Using HSE06@PBE in GPAW, we work through 12 crystals that contain germanium, one at a time, in search of a minimum direct gap of 1.646 eV within 0.080 eV. We use crystal structures that were relaxed beforehand with r2SCAN+rVV10. The mean atomic mass of each candidate is already known and appears in the following table.

| candidate | mean atomic mass (u) |
|---|---|
| GeO (P4/nmm) | 44 |
| Sr2GeSnF8 (P4mm) | 43 |
| GeH (P-3m1) | 37 |
| GeSnO2 (P4mm) | 56 |
| GeSnSe2 (Pm) | 87 |
| Ge2Bi2Te5 (P-3m1) | 133 |
| Ge2Sb4Te5Se3 (Cm) | 108 |
| Ge2Sb2S5 (P-3m1) | 61 |
| Ge2TeSe (Pmn2_1) | 88 |
| Ge2Sb2Se5 (P-3m1) | 87 |
| Ge2TeSe (Pmc2_1) | 88 |
| GeSnO2 (P4/nmm) | 56 |

For crystals that contain germanium, earlier results link a higher mean atomic mass to a mostly smaller minimum direct gap, and the search relies on this link.

1. The search starts at Ge2TeSe (Pmn2_1), whose minimum direct gap is 0.976 eV.
2. Since the result is too low, the next candidate has a lower mean atomic mass. We choose Ge2Sb2S5 (61 u) and obtain 0.738 eV.
3. The result for Ge2Sb2S5 moves away from the target, against the rule of thumb, so the mean atomic mass does not decide the matter on its own. To bring the result up, we take a crystal with a lower mean atomic mass, namely GeH at 37 u. Its result is 1.673 eV.

The value lies within the tolerance, so this is the crystal in question and no further candidates need checking.